Which pressure gives LiPtRhBi (F-43m) a density of 12.889 g/cm³ within 0.040 g/cm³? Runs with PET-OMat-S in UPET 0.3.1 answer this. Only the settings 0, 3, 6 and 9 GPa are available for runs.

At 0 GPa the value is 12.587 g/cm³. The result is too low, and pressure raises the density. The search therefore continues with 3 GPa, giving 12.914 g/cm³. The search is complete after two runs, as this result lies within tolerance. Interpolating between runs gives about 2.77 GPa for exactly 12.889 g/cm³.